### Search among crystals of space group R-3 for a set minimum direct gap

There are 13 crystals of space group R-3. We need one with a minimum direct gap of 3.20 eV within 0.10 eV. Each candidate is run separately with PBEsol in GPAW. Before these calculations, the structures were relaxed with r2SCAN.

Known mean atomic mass for all candidates:

| candidate | mean atomic mass (u) |
|---|---|
| NbGaF6 | 35 |
| CdTiO3 | 42 |
| CaSnB2O6 | 28 |
| MgCdC2S6 | 35 |
| TeSeO6 | 38 |
| AlInO3 | 38 |
| NiSnO3 | 45 |
| ZnCdC2O6 | 30 |
| WTeO6 | 51 |
| CaZnC2O6 | 23 |
| NbGaCl6 | 47 |
| TeSO6 | 32 |
| In6WO12 | 56 |

For crystals of space group R-3, earlier results show a trend: those with a higher mean atomic mass mostly have a smaller minimum direct gap. The search uses this.

1. We start with CdTiO3. Result: 2.99 eV.
2. Below target. Next candidate: TeSeO6, whose mean atomic mass is lower at 38 u. Result: 1.13 eV.
3. TeSeO6 breaks the rule of thumb. Its result is further from the target, so the mean atomic mass alone is not enough. The search continues. Since the value is too low, we choose CaZnC2O6, whose mean atomic mass is lower, at 23 u. Its result is 4.92 eV.
4. A straight line through the last two results puts the target at a mean atomic mass of about 30 u. Of those left, ZnCdC2O6 comes nearest (30 u). It gives 4.01 eV.
5. Too high, so we look for a higher mean atomic mass. NbGaF6 has 35 u. It gives 3.22 eV.

The target was 3.20 eV. This crystal meets it, so the search stops.